Candidates are 13 crystals of space group P4/mmm. Want maximum zone-centre phonon frequency without LO shift at 422 cm⁻¹, within 20 cm⁻¹. LDA in CP2K 2026.2, one at a time.

Volume per atom of the candidates, from earlier calculations:

| candidate | volume per atom (Å³) |
|---|---|
| TiVCN | 8.88 |
| TiAlCo2 | 11.60 |
| HgGeTeSe | 24.13 |
| GeSnS2 | 20.91 |
| YAlN2 | 11.66 |
| Al2SbAs | 20.34 |
| NiCu2Hg | 12.82 |
| ScAlN2 | 9.68 |
| Cs2CdSnCl6 | 29.64 |
| GaSb | 22.89 |
| ScInN2 | 11.69 |
| FeNi | 10.47 |
| ScGaN2 | 10.22 |

Among crystals of space group P4/mmm, earlier results link a larger volume per atom to a lower maximum zone-centre phonon frequency without LO shift in most cases. The choice follows this. Began with Cs2CdSnCl6, which gives 264 cm⁻¹. Too low a result points to a smaller volume per atom, and HgGeTeSe, at 24.13 Å³, is calculated next, yielding 141 cm⁻¹. HgGeTeSe does not follow the rule. Other factors besides volume per atom matter. Going on. Under target, so smaller volume per atom next. Candidate NiCu2Hg, volume per atom 12.82 Å³. Result: 233 cm⁻¹. This is below the target, so a crystal with a smaller volume per atom is next: TiVCN, with 8.88 Å³. It gives 662 cm⁻¹. Linear estimate: volume per atom near 11.08 Å³. Nearest remaining candidate is TiAlCo2, at 11.60 Å³. Got 411 cm⁻¹. This is the one. We stop here.